# Setting the lattice parameter a of SnO (Cmce) by variation of pressure

Calculations with r2SCAN+D3(BJ), performed in VASP, were used to establish at which pressure the lattice parameter a of SnO (Cmce) came to 4.5126 Å within a tolerance of 0.0004 Å. Runs were possible only at the following settings: 0, 2, 4 and 6 GPa.

Starting at 0 GPa, the calculation gave a value of 4.5170 Å.

The current value was too high, and because pressure usually shortens the lattice parameters, the search turned to the side this implied. At 4 GPa the result was 4.5125 Å.

This value satisfied the tolerance set for the target, and the search finished after two runs in total.